# MoSiC2 (P3m1): adjusting biaxial strain in the (10-10) plane to reach a set maximum zone-centre phonon frequency without LO shift

The maximum zone-centre phonon frequency without LO shift of MoSiC2 (P3m1) should come to 758.6 cm⁻¹, within 0.9 cm⁻¹. The biaxial strain in the (10-10) plane that achieves this is sought with PBEsol in the unnamed plane-wave code. At 0, +1, +2 and +3 % a run is possible, and at no other setting.

Starting at 0 % yields 777.1 cm⁻¹. Already at an end of the range, the first run gave a value that is too high. That leaves settings on one side only. Next is +1 %, which gives 770.3 cm⁻¹. From the last two runs, a linear estimate gives roughly +2.7 %. +3 % is the nearest setting on offer, and it yields 758.5 cm⁻¹. This lies within the tolerance. Done in three runs.